Density across crystals of space group Pm: search for a target value

Goal: among 11 crystals of space group Pm, find one with a density of 9.66 g/cm³ within 0.30 g/cm³. Each candidate is calculated in turn with PET-OMat-S using UPET 0.3.1.

Each candidate's mean atomic mass is known in advance and listed below.

| candidate | mean atomic mass (u) |
|---|---|
| Zn2Pb2Se3S | 101.8 |
| Ni4Pd3Pt4Si5 | 92.2 |
| Ni4Ir4Si5Ge3 | 85.1 |
| Mg3CdO4 | 31.2 |
| Ti2V2Si3Ge | 44.3 |
| Sc3B5AsP7 | 30.0 |
| AlGa5Sb3As2P | 76.8 |
| FeNiP | 48.5 |
| ZrTiNi2Si4 | 46.1 |
| Na2AsH2Cl | 26.4 |
| Al2Ga4As3P3 | 54.2 |

Among crystals of space group Pm, earlier results show that a higher mean atomic mass mostly goes with a higher density, and the choice follows this.

A first calculation, for Sc3B5AsP7, returns 3.18 g/cm³. Since the result falls short of the target, Ni4Pd3Pt4Si5 follows, with a higher mean atomic mass of 92.2 u, and yields 10.89 g/cm³. Linear estimate: a mean atomic mass near 82.3 u. The closest remaining candidate is Ni4Ir4Si5Ge3 at 85.1 u, which yields 10.09 g/cm³. Drawing a straight line through the last two points suggests a mean atomic mass of roughly 81.3 u, so AlGa5Sb3As2P (76.8 u) is next. It gives 4.86 g/cm³. Search closed without a match. Based on the results so far and the rule guiding the search, the wanted crystal should have a mean atomic mass between 76.8 u and 85.1 u, but no untried candidate falls in that range. The closest result was that of Ni4Ir4Si5Ge3, at 10.09 g/cm³.